Matching a wanted volume per atom within crystals that contain calcium

I searched 12 crystals that contain calcium for a volume per atom of 25.305 Å³, with a tolerance of 0.500 Å³, calculating one candidate at a time with AM05 in VASP. The table below gives the known mean atomic mass of each candidate.

\begin{tabular}{lrr}
\hline
candidate & structure & mean atomic mass (u) \\
\hline
CaLiSn & P-6m2 & 55.2 \\
Ca3MgF8 & Pm-3m & 24.7 \\
CaMg3F8 & Pm-3m & 22.1 \\
Ca2ZrSnO6 & P4/mmm & 38.6 \\
CaSnBi2O6 & R-3 & 67.3 \\
CaNi2P2 & I4/mmm & 43.9 \\
CaHfNi2C2 & P-4m2 & 60.0 \\
CaZr2PbO6 & I-42m & 52.6 \\
Ca3SbN & Pm-3m & 51.2 \\
CaZn2Pb2 & P4/nmm & 117.0 \\
CaSiAs2 & I-42d & 54.5 \\
CaCu2Si2 & I4/mmm & 44.7 \\
\hline
\end{tabular}

Earlier results for crystals that contain calcium suggest that the volume per atom is mostly larger when the mean atomic mass is higher. That guided my choice.

The first run, on CaLiSn, gives 24.533 Å³.

The value is too low, so CaHfNi2C2 is tried next for its higher mean atomic mass of 60.0 u. It gives 14.012 Å³.

That result for CaHfNi2C2 goes against the trend, so the mean atomic mass alone doesn't decide it. I continued from this point. To bring the value up, CaZn2Pb2 is chosen for its higher mean atomic mass (117.0 u). Result: 25.217 Å³.

So this crystal is the answer, after three runs.